The aim is to find, among 15 crystals of space group C222, one with a mean nearest-neighbour distance of 1.9372 Å to within 0.0400 Å. I compute the mean nearest-neighbour distance for one candidate at a time using MACE-MPA-0 in MACE 0.3.16.

Below, the candidates are listed with their mean atomic mass, which is already known.

| candidate | mean atomic mass (u) |
|---|---|
| Sr3LaSi8 | 52 |
| CdAuSn8 | 126 |
| Ti2GeO6 | 29 |
| ZrTi3O8 | 30 |
| Hf3NbO8 | 63 |
| Al8NiCuIr2 | 60 |
| Zr2HfTiSe8 | 87 |
| ZrHfNb2O8 | 49 |
| In8CuAg3 | 109 |
| Zr2TiNbO8 | 38 |
| InAlSb2 | 96 |
| TiNbGe2O8 | 35 |
| NbW2Si6 | 70 |
| WMo2Si6 | 60 |
| Cd3Te2Se | 112 |

Earlier results for crystals of space group C222 show that those with a higher mean atomic mass mostly have a larger mean nearest-neighbour distance. I use this trend to guide the choice of the next candidate.

1. I start with WMo2Si6, whose mean nearest-neighbour distance comes out as 2.5441 Å.
2. The value lies above the target, so I select ZrTi3O8, with a lower mean atomic mass of 30 u. I find 1.9631 Å.

This crystal is the one sought, as its value is close enough to 1.9372 Å to meet the tolerance.